This search covers 10 crystals of four elements, and the aim is a bulk modulus of 36.4 GPa within 5.0 GPa. Candidates are calculated one by one with PBEsol in VASP. The table below lists the formation energy for each candidate, taken from earlier calculations.

```
candidate,structure,formation energy (eV/atom)
Li2CdSiO4,C2/m,-2.059
AlGaIn2P4,P3m1,-0.310
Al4SbAs2P,Pm,-0.354
In2CuSbS2,I-4m2,-0.266
MgZn2CdO4,I4/mmm,-1.598
CrMoCN,P-6m2,-0.378
Cs2Cd2Br3Cl3,R-3m,-1.445
Hg4TeSe2S,P-42m,-0.165
Sr2ZnTeO6,Fm-3m,-2.105
K2Be2BiAs,P-6m2,-0.166
```

Guiding the choice is a trend seen in earlier results for crystals of four elements, where a higher formation energy mostly goes with a lower bulk modulus.

The search opens with Li2CdSiO4, which gives 106.1 GPa. The value lies above the target, so the search turns to a higher formation energy and takes Cs2Cd2Br3Cl3, at -1.445 eV/atom. This gives 32.5 GPa. Its value matches the target of 36.4 GPa within the tolerance, so the search ends here.